### Tuning the mean nearest-neighbour distance of PtSeS (single layer) through the share of S replaced by Te

To find the share of S replaced by Te at which PtSeS (single layer) attains a mean nearest-neighbour distance of 2.4538 Å, within 0.0080 Å, we performed a series of PET-OMat-S calculations with UPET. Since runs are possible only at 0, 33.3, 66.7 and 100 %, the answer is restricted to these values.

We began at 100 %, where the calculation yields 2.6135 Å. With the first run at the edge of the range giving too high a value, the search could continue in one direction only, and the run at 66.7 % then gave 2.5154 Å.

A straight line through the last two results reaches the target at about 46 %. The nearest available setting is 33.3 %, which gives 2.4842 Å. From a linear estimate through the previous two runs, the target should lie at about 1 %. The closest setting that can be used is 0 %, and it gives 2.4545 Å. The result is thus within the tolerance, and the search concluded after four runs in total.

The runs described above are summarized in the following table in the sequence in which they were made.

```
share replaced (%)  mean nearest-neighbour distance (Å)
100                                              2.6135
66.7                                             2.5154
33.3                                             2.4842
0                                                2.4545
```